Here we search among 15 crystals of space group R3 that contain oxygen for one with a minimum optical phonon frequency of 120.05 cm⁻¹, within 5.00 cm⁻¹. Each candidate is calculated in turn with r2SCAN in the unnamed code.

The mean atomic mass needs no new calculation. The values for all candidates are these:

```
candidate  mean atomic mass (u)
La4Y2O9                      58
Cd2SiGeO6                    42
Ti2AlCuO6                    28
Al3InO6                      29
Ni3SO6                       30
MgHfAl2O6                    35
MgZnSi2O6                    24
MgZnGe2O6                    33
LuSc2AlO6                    39
MgZnSn2O6                    42
HfZn2SiO6                    43
KLiTa2O6                     50
HfTiZn2O6                    45
GaIn3O6                      51
Mg2GeSnO6                    34
```

Within crystals of space group R3 that contain oxygen, earlier results show the mean atomic masses and minimum optical phonon frequencies mostly moving in opposite directions, with a higher mean atomic mass usually meaning a lower minimum optical phonon frequency. This is what guides our choice. For the first candidate, Ni3SO6, the calculation gives 165.07 cm⁻¹. Too high, so we move to a higher mean atomic mass and try LuSc2AlO6 (39 u). Its result is 160.63 cm⁻¹. The value is too high. HfTiZn2O6 has a higher mean atomic mass, namely 45 u, so it comes next, giving 102.27 cm⁻¹. The straight line through the last two results meets the target at a mean atomic mass of about 43 u, so HfZn2SiO6, with 43 u, comes next. It gives 66.54 cm⁻¹. The rule of thumb fails for HfZn2SiO6, whose result lies further from the target. So the mean atomic mass is not all that counts. We continue. To bring the result up, we choose Cd2SiGeO6, whose mean atomic mass is lower at 42 u. The calculation gives 117.83 cm⁻¹. This crystal meets the target of 120.05 cm⁻¹ within the tolerance, which ends the search after five runs.